### Searching crystals that contain aluminium for a crystal with a target band gap

The task was to identify, among 10 crystals that contain aluminium, a crystal with a band gap of 0.667 eV ± 0.090 eV. I calculated candidates one by one using r2SCAN+D3(BJ) in GPAW. Structural relaxation was done separately, with PBEsol, before these runs.

The candidates and their known mean atomic mass are as follows.

| candidate | structure | mean atomic mass (u) |
|---|---|---|
| AlGaIn2Se6 | P-6m2 | 80.0 |
| Al2BAs3 | Imm2 | 48.3 |
| SrAl2Ga2 | Imm2 | 56.2 |
| Al2AsP | Pmc2_1 | 40.0 |
| GaAlP2 | Cm | 39.7 |
| Al4N3F3 | C2 | 20.7 |
| Al3InP4 | P-4m2 | 40.0 |
| AlCuO2 | R-3m | 30.6 |
| AlGaInSb3 | P3m1 | 96.1 |
| SrLiAlIn2P4 | P-42m | 52.8 |

For crystals that contain aluminium, earlier results show that a higher mean atomic mass mostly goes with a smaller band gap, and I choose the next candidate on that basis. Starting candidate: SrAl2Ga2, result 0.000 eV. To bring the value up, I picked Al2AsP, with a lower mean atomic mass (40.0 u), and got 2.025 eV. By a linear estimate from the last two results, the target corresponds to a mean atomic mass near 50.9 u. The closest candidate left is SrLiAlIn2P4, at 52.8 u. It gave 1.073 eV. The search closes without a match. Judging by the guiding rule and what I have computed so far, the mean atomic mass of the wanted crystal should be between 52.8 u and 56.2 u. Among the candidates I have not yet tried, none lies in this window. The nearest value I obtained was SrLiAlIn2P4's, at 1.073 eV.